The task: among 11 crystals of three elements, find one with a heat capacity at 300 K of 22.57 J/(K·mol of atoms), give or take 0.20 J/(K·mol of atoms). Each candidate is calculated separately with PBEsol, using VASP. Each candidate's mean atomic mass is known in advance and listed here.

```
candidate,mean atomic mass (u)
TiNbC (R3m),51
Li2PtSb (F-43m),83
VRuSi (half-Heusler),60
AlGa3P4 (P-43m),45
VInO4 (Cmcm),38
YNi2P2 (I4/mmm),54
YAg2Sn (Heusler),106
MgCuSb (half-Heusler),70
Ti4FeRe3 (Im-3m),101
Ba3PbF8 (Pm-3m),64
CaWO4 (I4_1/amd),48
```

Among crystals of three elements, a higher mean atomic mass has mostly gone with a higher heat capacity at 300 K in earlier results, which tells us where to look.

1. As a first try we take MgCuSb. The calculated heat capacity at 300 K is 24.32 J/(K·mol of atoms).
2. Too high a result points to a lower mean atomic mass, and YNi2P2, at 54 u, is calculated next, yielding 22.93 J/(K·mol of atoms).
3. Using a linear estimate through the last two points, we aim for a mean atomic mass of about 50 u. That leads us to TiNbC, with 51 u, and the result is 19.77 J/(K·mol of atoms).

The search ends without finding a suitable crystal. By our rule and the values computed so far, the mean atomic mass should lie between 51 u and 54 u, yet none of the remaining candidates falls there. The closest result was for YNi2P2, which gave 22.93 J/(K·mol of atoms).